Target: a volume per atom of 24.08 Å³, within 0.30 Å³, among 9 crystals of space group R-3m that contain phosphorus. Calculations run one candidate at a time, with PBE in VASP.

Known mean atomic mass of each candidate:

| candidate | mean atomic mass (u) |
|---|---|
| Mn2PBr | 55.2 |
| Ga2PCl | 51.5 |
| ZnP3 | 39.6 |
| In2PCl | 74.0 |
| Mn2PI | 66.9 |
| Mn2PCl | 44.1 |
| Mn2PF | 40.0 |
| Sn4P3 | 81.1 |
| SnP3 | 52.9 |

Among crystals of space group R-3m that contain phosphorus, a higher mean atomic mass has mostly gone with a larger volume per atom in earlier results, so that guides which candidate to try.

1. Starting with Ga2PCl: 20.70 Å³.
2. That is below the target, so the next candidate should have a higher mean atomic mass: Mn2PI, whose mean atomic mass is 66.9 u. It gives 20.22 Å³.
3. Mn2PI breaks the rule of thumb: its result lies further from the target. The mean atomic mass does not settle everything, and the search continues. To raise the result, the next crystal has a higher mean atomic mass: Sn4P3, at 81.1 u. Its calculation gives 23.89 Å³.

Close enough to 24.08 Å³, so this crystal is the one looked for.